For Mg2SiSnO6 (R3), the biaxial strain in the (10-10) plane giving a density of 4.59 g/cm³ within 0.01 g/cm³ is sought by calculation (rigid-ion Morse, LAMMPS). Runs can be set up at 0, +0.75, +1.5 and +2.25 %. Intermediate settings are not possible.

The first calculation, at 0 %, yields 4.69 g/cm³. Current value: too high. Since stretching a crystal usually lowers its density, the next setting is +0.75 %. Result: 4.64 g/cm³. The last two runs, joined by a straight line, put the target near +1.50 %. At +1.5 %, the nearest setting, the result is 4.60 g/cm³. The target was 4.59 g/cm³, and this result is within tolerance. Done.

Each of the runs above appears in the following table, earliest first.

```
strain (%)  density (g/cm³)
0                      4.69
0.75                   4.64
1.5                    4.60
```